At what biaxial strain in the (0001) plane does the in-plane stress of Zr2TiC (P6_3/mmc) reach -5.2 GPa, to within 0.5 GPa? In this example we answer that question with PBEsol calculations in VASP. Only the following settings are available for the runs: -1.6, -0.8, +0.8 and +1.6 %.

The first run, at +0.8 %, gives 2.4 GPa. So far the value is too high. Since more stretching needs more tensile stress, the next setting to try is -0.8 %, which gives -2.5 GPa. Fitting a straight line to the last two runs puts the target at about -1.68 %. Running at the nearest available setting, -1.6 %, we obtain -5.1 GPa. This lies within the tolerance, so the search is finished after three runs.